# Screening crystals of space group Pmm2 for a target Young's modulus

For 12 crystals of space group Pmm2, the Young's modulus is computed candidate by candidate with PBEsol in VASP 6.6.1 until one reaches 288.84 GPa within 10.00 GPa.

From earlier calculations, the candidates have the following mean nearest-neighbour distances:

| candidate | mean nearest-neighbour distance (Å) |
|---|---|
| Co2NiRh | 2.478 |
| AlCuRh2 | 2.570 |
| Cd4Te3S | 2.673 |
| LiScTeS | 2.497 |
| Hg4Te3S | 2.690 |
| LuZrHf2 | 3.131 |
| Mg3CdTe2SeS | 2.583 |
| Mg4Te3Se | 2.685 |
| TaVN2 | 2.124 |
| Zn4TeSe2S | 2.434 |
| Zn4Te3S | 2.480 |
| Cd4TeSe3 | 2.659 |

Previous results for crystals of space group Pmm2 establish a tendency for the Young's modulus to be lower where the mean nearest-neighbour distance is larger. The search makes use of this.

The first calculation, for LuZrHf2, yields 138.36 GPa. The last value lies below the target. Moving to a smaller mean nearest-neighbour distance, Hg4Te3S (2.690 Å) is calculated, and 37.68 GPa is obtained. The result for Hg4Te3S moved away from the target, contrary to the rule of thumb, indicating that mean nearest-neighbour distance is not the only factor. As the value is too low, a candidate with a smaller mean nearest-neighbour distance is selected, namely Co2NiRh, with 2.478 Å. Its result is 289.18 GPa. This crystal meets the criterion. The search ends after three runs.